The share of Mg replaced by Zn is varied until the volume per atom of MgTe (NiAs type) comes to 25.1 Å³, within 0.1 Å³. The runs use r2SCAN+SOC in the unnamed plane-wave code. Only 0, 16.7, 50, 83.3 and 100 % are possible as settings for the runs.

A first run at 100 % gives 23.8 Å³. The result of the first run, taken at an end of the available settings, is too low. This leaves the settings on one side only. With 50 %, the calculation gives 25.1 Å³. That meets the target within the tolerance, so the search finishes with two runs.